## Target mean nearest-neighbour distance of GaInAs2 (R3m): scan over biaxial strain in the (0001) plane

Calculations with PBE in CP2K were run for GaInAs2 (R3m) to find the biaxial strain in the (0001) plane giving a mean nearest-neighbour distance of 2.5762 Å, within 0.0020 Å. Runs were limited to 0, +1.5, +3 and +4.5 %, and the answer was sought among these settings only.

We started at 0 %, which gave 2.5482 Å. So far the value had been too low. It is established that stretching a crystal usually moves its atoms apart, so +1.5 % was chosen for the next run, and it gave 2.5617 Å. The last two runs, joined by a straight line, pointed to about +3.1 %. The next run was therefore made at +3 %, the nearest available setting, and gave 2.5753 Å. This met the requirement, and no further runs were made.

For reference, the runs described above are given below in the order in which they were performed.

```
strain (%)  mean nearest-neighbour distance (Å)
0                                        2.5482
1.5                                      2.5617
3                                        2.5753
```